### A search by maximum zone-centre phonon frequency without LO shift among crystals with the half-Heusler structure

Search among 11 crystals with the half-Heusler structure for a maximum zone-centre phonon frequency without LO shift of 316.02 cm⁻¹, within 8.00 cm⁻¹. Each maximum zone-centre phonon frequency without LO shift is calculated separately, with SevenNet-l3i5 in SevenNet. Below is the bulk modulus for each candidate, taken from earlier calculations.

```
candidate,bulk modulus (GPa)
VNiSi,265.45
AlCoNi,140.62
AlGaCo,105.72
HfRuSi,111.91
TiNiGe,170.50
CoPtSi,190.44
VRuSi,206.15
TiCoSi,190.71
BaMgGe,39.42
ThPtSn,98.99
VFeSb,207.52
```

Earlier data on crystals with the half-Heusler structure help here. Those with a higher bulk modulus tend to have a higher maximum zone-centre phonon frequency without LO shift. So the bulk modulus points to the next candidate.

Start with AlGaCo. Result: 259.32 cm⁻¹.

Too low. Next comes a crystal with a higher bulk modulus, AlCoNi (140.62 GPa). Result: 306.41 cm⁻¹.

From the last two results, a straight line gives a bulk modulus of about 147.74 GPa. The candidate TiNiGe, at 170.50 GPa, is nearest. It gives 284.73 cm⁻¹.

TiNiGe breaks the rule of thumb. Its result lies further from the target. Other factors besides the bulk modulus matter. The search continues. Since the result is too low, the next candidate has a higher bulk modulus. This is TiCoSi, with 190.71 GPa. Its result: 315.48 cm⁻¹.

This crystal matches the target 316.02 cm⁻¹. The search stops after four runs.